**Selecting a crystal from crystals that contain zinc by its band gap**

Which of 15 crystals that contain zinc has a band gap of 2.78 eV, within 0.10 eV? To answer this, the band gap was calculated one candidate at a time using AM05 in VASP 6.6.1. All calculations were done on structures that had previously been relaxed with r2SCAN. The following table gives the mean atomic mass of each candidate, which was known before the search.

| candidate | structure | mean atomic mass (u) |
|---|---|---|
| Zn3CdTe4 | P-43m | 102.37 |
| ZnMoO4 | I4_1/a | 37.55 |
| ZnGeP2 | I-42d | 49.99 |
| Mg2Zn5O7 | R3m | 34.82 |
| MgTiZnSnO6 | R3 | 35.23 |
| InGaZnO4 | R3m | 44.85 |
| MgZn3P2S | P4/mmm | 44.92 |
| Mg5Zn2O7 | C2/m | 26.02 |
| CaZn2Sb2 | P-3m1 | 82.87 |
| ScZnAlO4 | Imma | 28.76 |
| Zn2Ge2SbP3 | C2 | 61.34 |
| Mg6ZnCdO8 | P2/m | 28.23 |
| Mg2Zn5CdO8 | P1 | 38.49 |
| MgZn3Bi2S | P4/mmm | 95.78 |
| Zn4Te3S | Cm | 84.55 |

Previous results for crystals that contain zinc reveal a tendency for a higher mean atomic mass to accompany a smaller band gap, and the candidates were chosen with this in mind.

The search begins with Zn3CdTe4, for which the calculation gives 0.98 eV.

As this is too low, a crystal with a lower mean atomic mass was needed, so Zn2Ge2SbP3 (mean atomic mass of 61.34 u) came next and gave 0.67 eV.

This does not fit the rule of thumb, since the result for Zn2Ge2SbP3 is further from the target, which means that more than the mean atomic mass is involved, and the search continues. Since the result is too low, I chose a crystal with a lower mean atomic mass next, namely Mg6ZnCdO8 (28.23 u), and it gives 2.76 eV.

This value is sufficiently close to the target, so this crystal is the one the search was aiming for.